The question considered is which of 16 crystals that contain hafnium reaches an elastic constant C44 of 171.2 GPa, with a tolerance of 6.0 GPa. The elastic constant C44 is computed candidate by candidate, with PET-OMat-S in UPET. For reference, the formation energies of the candidates, taken from earlier calculations, are as follows.

```
candidate        structure  formation energy (eV/atom)
Hf6VSiC4             P-6m2                      -0.715
ScHfAl              P4/nmm                      -0.190
HfGe5Pb4               I-4                       0.320
HfSiN2              P4/mmm                      -0.608
ZrHfTiN3              P3m1                      -1.782
HfNb2CrC4              R3m                      -0.443
Zr2HfZn            Heusler                       0.038
Hf2Ti2NbN5            I4mm                      -1.618
HfTa2CrN4             P3m1                      -0.827
HfTi5Ga4              P4/m                      -0.409
HfWC                  P3m1                      -0.446
HfNbC2              P4/mmm                      -0.779
HfAg3             P6_3/mmc                       0.128
HfCoSi        half-Heusler                      -0.580
HfTiFe4              F-43m                      -0.305
HfTiTa2Nb2C6          P3m1                      -0.731
```

In earlier results for crystals that contain hafnium, the elastic constant C44 was mostly lower when the formation energy was higher. This tendency is used to select among the candidates.

The first calculation, for HfTi5Ga4, yields 93.4 GPa.

Since the result is below target, HfTa2CrN4 is chosen for its lower formation energy of -0.827 eV/atom. It gives 39.2 GPa.

The result for HfTa2CrN4 does not follow the rule of thumb and lies further from the target. The formation energy alone is thus an incomplete guide. Since the result is below target, ZrHfTiN3 is chosen for its lower formation energy of -1.782 eV/atom. It gives 168.3 GPa.

With this result the target of 171.2 GPa is met within the tolerance, and this crystal is therefore the answer.